The goal is a minimum direct gap of 8.725 eV for LiF (wurtzite), within 0.020 eV. We change the biaxial strain in the (0001) plane and calculate the minimum direct gap with r2SCAN, using Quantum ESPRESSO. We did not relax the structures with the same method. The relaxation was done before, with PBEsol. The available settings are -2, -1, 0, +1 and +2 %. No other values can be used.

The search starts at 0 %, with a result of 8.534 eV. This is too low. One run does not show which way to go. So we make a second run at +2 %. It gives 8.379 eV. From the last two runs, a straight line points to about −2.5 %. We use −2 %, the nearest available setting. The result is 8.736 eV. This is within the tolerance, so the search ends.